For SnS2 (CdI2 type), the question is which biaxial strain in the (0001) plane gives a maximum zone-centre phonon frequency without LO shift of 352 cm⁻¹, with a tolerance of 1 cm⁻¹. The runs use PBE+D3(BJ) in VASP 6.6.1. Calculations are available only at -2.4, -1.6, -0.8 and 0 %.

Starting at 0 %, the result is 335 cm⁻¹. At the first setting, which lies at the edge of the range, the value was too low. The search continues on the only side left, with -0.8 %, and the result is 341 cm⁻¹. The last two runs, joined by a straight line, point to about -2.27 %. The nearest setting on offer is -2.4 %. It gives 352 cm⁻¹. This meets the target of 352 cm⁻¹ within the tolerance, which ends the search.